Using PBEsol in VASP 6.6.1, we look for the pressure that brings the bulk modulus of HgTe (zinc blende) to 52 GPa, within 1 GPa. Keep in mind, though, that runs are possible at 0, 1, 2 and 4 GPa and nowhere in between.

First we try 0 GPa. That gives 42 GPa. An extreme setting was tried first, and its value is too low. The search therefore moves to the remaining side, starting with 1 GPa, which yields 47 GPa. Drawing a straight line through the last two points puts the target near 2.0 GPa, so we go to 2 GPa, the closest available setting, and get 52 GPa. That is close enough, and with three runs made the search is finished.

The following table lists each of these runs, from the first one to the last.

```
pressure (GPa)  bulk modulus (GPa)
0                               42
1                               47
2                               52
```